## Searching among crystals with the Heusler structure for a crystal with a target density

The task is to find, among 11 crystals with the Heusler structure, one with a density of 10.846 g/cm³ ± 0.300 g/cm³. Candidates are calculated one after another with PBE in GPAW. As a guide, the mean atomic mass of each candidate, already known, is listed in the following table.

| candidate | mean atomic mass (u) |
|---|---|
| CdNi2Ru | 83 |
| TiAlNi2 | 48 |
| Zn2CuAu | 98 |
| ZnAl2Pd | 56 |
| Cu2AuSn | 111 |
| LiAl2Ni | 30 |
| Li2CuP | 27 |
| ScInSn2 | 99 |
| AlCo2Mo | 60 |
| NaGa2Cd | 69 |
| MgNi2Sn | 65 |

The choice of candidates is guided by a trend seen in earlier results for crystals with the Heusler structure: where the mean atomic mass is higher, the density is mostly higher as well.

Candidate 1 is AlCo2Mo, giving 7.809 g/cm³. The value is too low, so the search turns to a higher mean atomic mass: Zn2CuAu, at 98 u, gives 11.011 g/cm³. This crystal is the one that was looked for, so the search ends here.